## Finding a crystal with a target density among crystals with the zinc-blende structure

The question is which of 10 crystals with the zinc-blende structure has a density of 8.57 g/cm³, within 0.20 g/cm³. The density is calculated for one candidate at a time with PBE in VASP.

The mean atomic mass is already known for every candidate, as listed below.

```
candidate  mean atomic mass (u)
CaO                        28.0
TiC                        29.9
TlB                       107.6
MoSn                      107.3
CuSi                       45.8
MgO                        20.2
LiTi                       27.4
NaRu                       62.0
PtC                       103.5
SrO                        51.8
```

Earlier results for crystals with the zinc-blende structure suggest that a higher mean atomic mass usually goes with a higher density, and we use that to guide the choice.

1. For the first calculation I took MoSn. The result is 6.08 g/cm³.
2. That falls short, so the next candidate is TlB, with a higher mean atomic mass of 107.6 u. Its result is 8.65 g/cm³.

That does it: TlB gives 8.65 g/cm³, close enough to 8.57 g/cm³. The search took two runs.